For VWC (Pmn2_1), the strain along [100] under uniaxial stress is varied until the calculated uniaxial stress equals 6.616 GPa within 0.700 GPa. All runs use PBEsol in SIESTA. Calculations are available only at the following settings: -1.6, -0.8, +0.8 and +1.6 %.

The search begins at -1.6 %, which gives -6.741 GPa.

At this stage the result is too low. It is known that more stretching needs more tensile stress. The search therefore moves to +0.8 %, where the value is 3.415 GPa.

From a straight line through the previous two points, the target should be reached at roughly +1.56 %. The next run, at +1.6 %, gives 6.488 GPa.

This meets the tolerance, and the search is complete after three runs.